## Adjusting the biaxial strain in the (001) plane to give Ba2HfTiO6 (P4/mmm) a chosen density

For Ba2HfTiO6 (P4/mmm), the task is to find the biaxial strain in the (001) plane at which the density comes to 7.040 g/cm³, give or take 0.020 g/cm³. The runs were done with PET-OMat-S+D3(BJ) in UPET. One thing to be aware of is that the setting cannot be varied freely. Runs are possible at -1.5, 0, +1.5 and +3 % and at no other values.

At +3 %, the starting point, the result is 6.898 g/cm³. The current result is too low, and stretching a crystal usually lowers its density. Putting those two together, the next setting to try was 0 %. It gave 7.202 g/cm³. A straight line through the last two runs reaches the target at about +1.6 %. The nearest setting available is +1.5 %, which gives 7.049 g/cm³. Since this is within the tolerance, the search is finished, with three runs in total.